The target is a mean nearest-neighbour distance of 2.254 Å for AlInSbP (P3m1), within 0.010 Å, and the variable to adjust is the share of Al replaced by B. Each run was a calculation with PET-OMat-S in UPET. It should be said that runs could only be carried out at 0, 33.3, 66.7 and 100 %, and no intermediate settings were considered.

Starting at 0 % gives a value of 2.514 Å. The first run used the setting at one end of the available range, and the value it gave was too high. This meant that only the settings on one side of it were left to try, so the next run used 33.3 %, which gave 2.346 Å. The last two runs, joined by a straight line, point to about 52 %. At 66.7 %, the closest setting to that, the value is 2.279 Å. The change was in the right direction but too small, so a run was made further along at 100 %, giving 2.211 Å. Although 2.254 Å falls between the results for the adjacent settings 66.7 % and 100 %, neither result is within the tolerance, so no suitable setting was found. The best available is 66.7 %, which gives 2.279 Å. A linear estimate between the two places the target at about 79 %.